The runs below search 14 crystals that contain aluminium for one with a longitudinal speed of sound of 9.18 km/s, within 0.20 km/s. Candidates are taken in turn, and each is calculated with r2SCAN in VASP. Before any calculation of the target property, the mean atomic mass of every candidate was already available, as listed below.

| candidate | mean atomic mass (u) |
|---|---|
| AlSb (wurtzite) | 74.4 |
| ScAlGaN3 (P3m1) | 30.6 |
| AlCdAgHgTe4 (I-4) | 119.8 |
| Al3Pt5 (Cmmm) | 132.0 |
| Ti3AlN4 (Pm-3m) | 28.3 |
| Al2Cu (antifluorite) | 39.2 |
| AlNi (CsCl type) | 42.8 |
| AlGaInSb3 (P3m1) | 96.1 |
| Al3GaRu2 (C2) | 58.8 |
| AlBiO3 (R3c) | 56.8 |
| Al2GaInSb4 (P-4m2) | 90.7 |
| Al3Ni4Sn (Im-3m) | 54.3 |
| AlGaSbP (Pm) | 62.4 |
| AlSb (Pa-3) | 74.4 |

For crystals that contain aluminium, earlier results show that the mean atomic mass and the longitudinal speed of sound mostly move in opposite directions, with a higher mean atomic mass usually meaning a lower longitudinal speed of sound. This pattern guided which candidates were tried.

The first candidate is AlSb (wurtzite), which gives 4.85 km/s. That result is too low, so the next candidate is a crystal with a lower mean atomic mass: Ti3AlN4, whose mean atomic mass is 28.3 u. It gives 10.47 km/s. The last two results, joined by a straight line, point to a mean atomic mass of about 38.9 u. Since Al2Cu comes nearest among those left, with 39.2 u, it is calculated next and gives 6.80 km/s. A straight line through the last two results puts the target at a mean atomic mass of about 32.1 u. Of the candidates left, ScAlGaN3 comes closest, with 30.6 u, and gives 9.14 km/s. This crystal is the one that was looked for, and the search stopped here.